# Which biaxial strain in the (100) plane gives Ta2VC3 (Immm) the wanted in-plane stress

At which biaxial strain in the (100) plane does the in-plane stress of Ta2VC3 (Immm) reach −12.0 GPa, within 1.0 GPa? We answer this with LDA calculations in GPAW 26.7.0. The choice of settings is limited to -1.5, -0.75, +0.75 and +1.5 %.

At +0.75 %, the first calculation yields 5.2 GPa. The value so far is too high. Since more stretching needs more tensile stress, the next run uses −1.5 %. It gives −11.4 GPa. The result lies within the tolerance, and the target of −12.0 GPa is met after two runs.